We sought the biaxial strain in the (001) plane at which the minimum direct gap of SiO2 (C2) reached 7.415 eV to within 0.009 eV, using HSE06@PBE calculations in GPAW. All structures had first been relaxed with PBE. Runs were possible only at -1.5, -0.75, 0, +0.75 and +1.5 %.

A first run at −0.75 % gave 7.516 eV. Too high, with no direction known from one run: the next run was at +0.75 % and gave 7.419 eV. That met the target. The final setting was +0.75 %, giving 7.419 eV, after two runs.